The biaxial strain in the (001) plane is varied until the mean nearest-neighbour distance of La2ZnAgSb4 (P-4m2) equals 3.0216 Å to within 0.0020 Å. Each run is a calculation with PBE in Quantum ESPRESSO. Calculations are available only at the following settings: -3, -2, -1 and 0 %.

The search begins at 0 %, where the result is 3.0541 Å.

At this stage the result is too high. It is known that stretching a crystal usually moves its atoms apart. The search therefore moves to −2 %, where the calculated value is 3.0225 Å.

The deviation from 3.0216 Å is within the tolerance. The search is therefore complete after two runs.